At which biaxial strain in the (001) plane does the density of HfO2 (P4_2/nmc) attain 10.477 g/cm³, within a tolerance of 0.030 g/cm³? This question is addressed by SevenNet-l3i5 calculations in SevenNet 0.13.0. The available runs are restricted to settings of -1.6, -0.8, 0, +0.8 and +1.6 %.

An initial calculation at 0 % yields 10.355 g/cm³. The value obtained so far is too low. Since stretching a crystal usually lowers its density, the next run used -0.8 %, which gave 10.487 g/cm³. The result agrees with the target of 10.477 g/cm³ within the tolerance, which concludes the search.